Among 12 crystals that contain sulfur, we want one with a density of 4.7 g/cm³, accepting a deviation of up to 0.2 g/cm³. The candidates are run one by one with PBEsol in the unnamed plane-wave code.

The candidates and their known mean atomic mass are listed in the table.

```
candidate          mean atomic mass (u)
Nb4VS8 (P6_3/mmc)                 52.23
OsAsS (P2_1/c)                    99.07
InCdSbS (R3m)                     95.26
Hg5Se2S3 (I-4m2)                 125.71
CuS (P6_3mc)                      47.80
Zr3S (R-3c)                       76.43
SiS2 (C222_1)                     30.74
CaCu2SiSeS3 (Cm)                  46.30
MnCdSeS (R3m)                     69.59
PbSO3 (P2_1/m)                    57.45
Cd6Se5S (P3m1)                    91.78
MgZn3S4 (P-43m)                   43.59
```

For crystals that contain sulfur, previous results suggest that the mean atomic mass and the density tend to rise together: a higher mean atomic mass mostly means a higher density. The search makes use of this. For the first candidate, Cd6Se5S, the result is 5.5 g/cm³. The result is above the target, which points to a crystal with a lower mean atomic mass. Next is Zr3S (76.43 u), giving 6.0 g/cm³. Here the rule of thumb fails. Zr3S moves away from the target, so more than the mean atomic mass matters. Since the value is too high, we picked PbSO3, which has a lower mean atomic mass of 57.45 u. The result is 6.6 g/cm³. This is a step away from the target. PbSO3 does not follow the rule of thumb, so the mean atomic mass cannot be the whole story. Since the value is too high, we picked MgZn3S4, which has a lower mean atomic mass of 43.59 u. The result is 3.6 g/cm³. Drawing a straight line through the last two results, we expect the target at a mean atomic mass of roughly 48.67 u. CuS, with 47.80 u, is the nearest remaining candidate and gives 4.7 g/cm³. The result lies close enough to 4.7 g/cm³, which makes this crystal the one we wanted. The search ended after five runs.